The aim is a lattice parameter c of 5.85 Å for CrBr2 (C2/m), within 0.02 Å, by changing the pressure. Each setting was calculated with rVV10, using the unnamed plane-wave code. Since the calculations can only be done at 0, 1.5, 3 and 6 GPa, the question really comes down to which of these settings gets closest.

At 0 GPa, the starting point, the result is 6.13 Å.

The current result is too high, and pressure usually shortens the lattice parameters. Putting those two together, the next setting to try was 3 GPa. It gave 5.85 Å. This result is within the tolerance, which ends the search.